Matching a target substitution energy within zinc-doped crystals

We screen 16 zinc-doped crystals for a substitution energy of 5.6 eV, allowing 0.2 eV, with sequential PBE calculations in VASP. The table below gives the distance to the site's neighbours of every candidate from earlier calculations.

| candidate | crystal structure | defect | mean distance to neighbours (Å) |
|---|---|---|---|
| Al3GaIn2N6 | P31m | Zn-doped, cell of 36 atoms | 2.045 |
| GaAlP2 | R3m | Zn-doped, cell of 28 atoms | 2.377 |
| ScAlO3 | R32 | Zn-doped, cell of 40 atoms | 2.131 |
| AlIn | R-3m | Zn-doped, cell of 32 atoms | 3.045 |
| Sc2Al2InN5 | R-3m | Zn-doped, cell of 40 atoms | 2.204 |
| Pt4SiGe | C2/m | Zn-doped, cell of 24 atoms | 2.555 |
| Ga3CoCu | P3m1 | Zn-doped, cell of 30 atoms | 2.657 |
| AlCuRu | half-Heusler | Zn-doped, cell of 24 atoms | 2.450 |
| NaFeO2 | C2/m | Zn-doped, cell of 32 atoms | 2.212 |
| BaAlGe | P-6m2 | Zn-doped, +2.25% biaxial strain in the (0001) plane, cell of 24 atoms | 2.570 |
| TaAlO4 | I4_1md | Zn-doped, cell of 36 atoms | 2.097 |
| Ni3Pt | Cu3Au type | Zn-doped, cell of 32 atoms | 2.562 |
| Mg2CuAgSb2 | R3m | Zn-doped, cell of 24 atoms | 2.838 |
| Al3GaO6 | R3 | Zn-doped, cell of 40 atoms | 2.076 |
| GaIn2Sb2As | P3m1 | Zn-doped, cell of 24 atoms | 2.592 |
| InPt5P | P4/mmm | Zn-doped, cell of 28 atoms | 2.830 |

The choice of candidates follows a trend seen in earlier results for zinc-doped crystals. In these, a larger distance to the site's neighbours usually comes with a lower substitution energy.

The search begins with Zn-doped Al3GaO6, which yields 6.0 eV. Since the result is too high, the next candidate has a larger distance to the site's neighbours. Zn-doped ScAlO3 (2.131 Å) gives 5.6 eV. The value matches the target of 5.6 eV within the tolerance, so this crystal ends the search after two runs.